This section identifies a crystal among 11 crystals that contain lead whose elastic constant C12 equals 71.97 GPa within 3.00 GPa. Each candidate is calculated in turn with MACE-MPA-0 in MACE 0.3.16. We list the mean nearest-neighbour distance of all candidates, taken from earlier calculations, in the table below.

```
candidate,mean nearest-neighbour distance (Å)
La2AgAu4Pb (R-3m),3.0682
VPbB2O6 (R-3),1.5629
GePbC (P3m1),2.1989
TaPb2BiO6 (R-3),2.1681
SrAl2PbO6 (P4/mmm),2.0710
HfNiPb5 (P4/mmm),2.9854
Y2SnPbO6 (R-3),2.1836
MgPt6PbO8 (Pm-3),2.1308
CdSnPb2Se4 (R3m),3.0026
NdAuPb (P6_3mc),2.9758
NbSnPb2O6 (P4/mmm),2.2142
```

The choice of candidates follows a trend seen in earlier results for crystals that contain lead. In these, a larger mean nearest-neighbour distance usually comes with a lower elastic constant C12. For SrAl2PbO6, the first candidate, the calculation gives 108.00 GPa. The value exceeds the target. We therefore choose NdAuPb, whose mean nearest-neighbour distance is larger at 2.9758 Å, and obtain 70.86 GPa. This makes it the crystal sought, and the search stops here.